## What biaxial strain in the (100) plane gives CsSrCl3 (Cmcm) the wanted mean nearest-neighbour distance

Aim of these runs: find the biaxial strain in the (100) plane at which the mean nearest-neighbour distance of CsSrCl3 (Cmcm) comes to 2.973 Å within 0.002 Å. Method: PBEsol, program: GPAW. I can only run the calculations at -0.75, 0, +0.75 and +1.5 %.

First run at +0.75 %: 2.979 Å. The last result is too high, and stretching a crystal usually moves its atoms apart. I therefore chose 0 % as the next setting. Result: 2.970 Å. Neither 0 % nor +0.75 % gets within the tolerance of the target, although 2.973 Å lies between their results and no setting lies between them. I record 0 % as closest, at 2.970 Å. By linear interpolation, 2.973 Å would be reached at about +0.25 %.